This search covers 15 crystals of space group C2/m. The target is a formation energy of -0.894 eV/atom, within 0.080 eV/atom, calculated with r2SCAN in VASP for one candidate at a time. The mean nearest-neighbour distance of every candidate is known from previous calculations and is tabulated as follows.

\begin{tabular}{lr}
\hline
candidate & mean nearest-neighbour distance (Å) \\
\hline
Nb3WO8 & 1.9967 \\
LaAlAu2O4 & 2.0008 \\
YScAl2N4 & 2.1098 \\
Ti6CN5 & 2.1031 \\
Hf4Ti4C5 & 2.1731 \\
Ta2MoC3 & 2.1981 \\
Bi4AsIO4 & 2.4293 \\
Hf3Ti2WN6 & 2.1709 \\
SiGePb2O8 & 1.8746 \\
Pb6Te2SeS3 & 3.0347 \\
Ag3BiTe4 & 2.8606 \\
ZrHfN2 & 2.2437 \\
SnBiSbTe4 & 2.9925 \\
CdPb3Te4 & 3.1452 \\
HfNb5N6 & 2.1835 \\
\hline
\end{tabular}

For crystals of space group C2/m, previous results indicate that the formation energy is mostly higher where the mean nearest-neighbour distance is larger. Candidates are chosen accordingly.

The calculation for Hf3Ti2WN6, the first candidate, gives a formation energy of -1.639 eV/atom. As the value is below the target, Bi4AsIO4 is tried next, having a larger mean nearest-neighbour distance (2.4293 Å). It yields -0.936 eV/atom. This crystal is the one sought, and the search ends here.